Search over 9 crystals of four elements. Target effective hole mass: 0.9 mₑ within 0.1 mₑ. Each candidate is a separate PBE+D3(BJ) calculation in VASP 6.6.1. Earlier calculations give the band gap for every candidate. These values are listed here.

| candidate | structure | band gap (eV) |
|---|---|---|
| Nb2PbAs2O9 | I4/mmm | 1.28 |
| KLiH2O2 | C2 | 3.41 |
| Y2TeSeO | R3m | 0.38 |
| AlB5Sb3N3 | C2 | 0.47 |
| AlB3P2N2 | Pmm2 | 0.56 |
| Ga8Te3Se3S2 | Pm | 0.53 |
| Na2Tl2Br2O | I4/mmm | 0.64 |
| CdHgBr2Cl2 | P2_1/m | 2.04 |
| WMoTeS3 | Pmn2_1 | 0.64 |

Among crystals of four elements, a larger band gap mostly goes with a larger effective hole mass. This is known from earlier results. The search uses it to pick candidates.

1. Candidate 1 is AlB5Sb3N3. The calculated effective hole mass is 0.3 mₑ.
2. Too low. So the next pick has a larger band gap. Nb2PbAs2O9, with 1.28 eV, gives 2.0 mₑ.
3. Too high. So the next pick has a smaller band gap. Ga8Te3Se3S2, with 0.53 eV, gives 0.2 mₑ.
4. The value is too low, so the search moves to a larger band gap. WMoTeS3 has 0.64 eV, and its result is 0.9 mₑ.

This is the crystal that was looked for. The search ends here.